The question in this section is which of 8 crystals of space group P6_3/mmc has a formation energy of -3.052 eV/atom, to within 0.070 eV/atom. The formation energy was calculated one candidate at a time with MS0 in VASP 6.6.1. The table below gives the mean atomic mass of every candidate, which was known beforehand.

```
candidate  mean atomic mass (u)
LiScO2                    20.97
CaCuP                     44.87
CaCuSb                    75.13
CuScO2                    35.12
Hf2GaC                   109.68
CaCuAs                    59.52
RbScO2                    40.61
ScAuO2                    68.48
```

Earlier results for crystals of space group P6_3/mmc show that those with a higher mean atomic mass mostly have a higher formation energy, and this was used to guide the choice of candidates.

1. I began with CaCuAs, which gives -0.843 eV/atom.
2. Since the result is too high, I moved to LiScO2, whose mean atomic mass is lower at 20.97 u, and this gives -3.078 eV/atom.

This is close enough to -3.052 eV/atom to meet the tolerance, so this crystal is the one that was wanted.